Among 13 films with (11-20) faces, which one has a surface energy equal to 1.282 J/m², to within 0.100 J/m²? We answer this by calculating the surface energy of candidates in turn, using PET-MAD-S 1.6 in UPET 0.3.1.

From earlier calculations, the mean nearest-neighbour distance of each candidate is already known, as listed below.

| candidate | crystal structure | film | mean nearest-neighbour distance (Å) |
|---|---|---|---|
| AlGa2P3(11-20) | P3m1 | 7.8 Å | 2.33 |
| InAuSn(11-20) | R-3m | 4.7 Å | 2.81 |
| MoSiC2(11-20) | P6_3mc | 4.6 Å | 1.86 |
| ZrHfC2(11-20) | R-3m | 6.6 Å | 2.17 |
| Al2CS(11-20) | R3m | 6.9 Å | 1.99 |
| GaInBi2(11-20) | R-3m | 6.4 Å | 2.90 |
| Ti4C3N(11-20) | R-3m | 4.6 Å | 2.09 |
| InPb(11-20) | R-3m | 14.0 Å | 3.25 |
| Mg2Cd2TeSe3(11-20) | P3m1 | 11.0 Å | 2.60 |
| Al3GaO6(11-20) | R-3 | 9.8 Å | 1.80 |
| Al2BAs3(11-20) | P3m1 | 3.8 Å | 2.19 |
| ZrNbN2(11-20) | P-6m2 | 7.6 Å | 2.14 |
| BaAlSi(11-20) | P-6m2 | 4.3 Å | 2.75 |

For films with (11-20) faces, earlier results indicate that the surface energy is mostly lower where the mean nearest-neighbour distance is larger. We let this steer the search.

Take Al2BAs3(11-20) first. Its calculated surface energy is 0.528 J/m².

The target has not been reached, and so the next choice is MoSiC2(11-20), with a smaller mean nearest-neighbour distance (1.86 Å). This gives 1.961 J/m².

From a linear estimate, a mean nearest-neighbour distance of about 2.02 Å should hit the target. Of the remaining crystals, Al2CS(11-20) is closest at 1.99 Å, and its result is 1.297 J/m².

That matches the target of 1.282 J/m², so this crystal is the one sought.